Among 11 point defects in crystals that contain silicon, one with a maximum gap near the Fermi level of 0.616 eV (tolerance 0.100 eV) is sought. The maximum gap near the Fermi level is calculated candidate by candidate using PBE in VASP.

The distance to the site's neighbours of each candidate, known from earlier calculations, is listed below.

```json
[
  {"candidate": "Si2GeO6", "crystal structure": "C2", "defect": "4.17% H", "mean distance to neighbours (Å)": 1.845},
  {"candidate": "SiSeS", "crystal structure": "–", "defect": "I-doped, sheet, cell of 36 atoms", "mean distance to neighbours (Å)": 2.933},
  {"candidate": "TiSiC2", "crystal structure": "P6_3mc", "defect": "N-doped, cell of 32 atoms", "mean distance to neighbours (Å)": 1.941},
  {"candidate": "Si2N2O", "crystal structure": "Cmc2_1", "defect": "Al-doped, cell of 30 atoms", "mean distance to neighbours (Å)": 1.824},
  {"candidate": "MgSiO3", "crystal structure": "Imm2", "defect": "25% Al", "mean distance to neighbours (Å)": 1.901},
  {"candidate": "Si5SnC6", "crystal structure": "R3", "defect": "B-doped, cell of 24 atoms", "mean distance to neighbours (Å)": 2.027},
  {"candidate": "ZrSi5C6", "crystal structure": "R3", "defect": "4.17% N", "mean distance to neighbours (Å)": 2.038},
  {"candidate": "SiC", "crystal structure": "wurtzite", "defect": "P-doped, cell of 36 atoms", "mean distance to neighbours (Å)": 1.837},
  {"candidate": "Ge2SiN4", "crystal structure": "P2_1/m", "defect": "S-doped, cell of 28 atoms", "mean distance to neighbours (Å)": 2.224},
  {"candidate": "HfSi3O8", "crystal structure": "P2/m", "defect": "6.25% N", "mean distance to neighbours (Å)": 1.975},
  {"candidate": "Mg2SiSnN4", "crystal structure": "I-4", "defect": "Ge-doped, cell of 32 atoms", "mean distance to neighbours (Å)": 1.885}
]
```

Earlier results for point defects in crystals that contain silicon show that those with a larger distance to the site's neighbours mostly have a smaller maximum gap near the Fermi level, which guides the choice of candidate.

Starting with Si2GeO6 with 4.17% H, the result is 2.065 eV.

This is too high, so a crystal with a larger distance to the site's neighbours is tried next: ZrSi5C6 with 4.17% N, whose distance to the site's neighbours is 2.038 Å. It gives 1.048 eV.

Too high, so S-doped Ge2SiN4 is chosen next for its larger distance to the site's neighbours of 2.224 Å. Its result is 1.723 eV.

Against expectation, the value for S-doped Ge2SiN4 is further from the target, so the distance to the site's neighbours is only part of the picture. As the result is too high, the search moves to a larger distance to the site's neighbours, choosing I-doped SiSeS (2.933 Å). This gives 0.610 eV.

With this result the crystal sought has been found, and the search ends.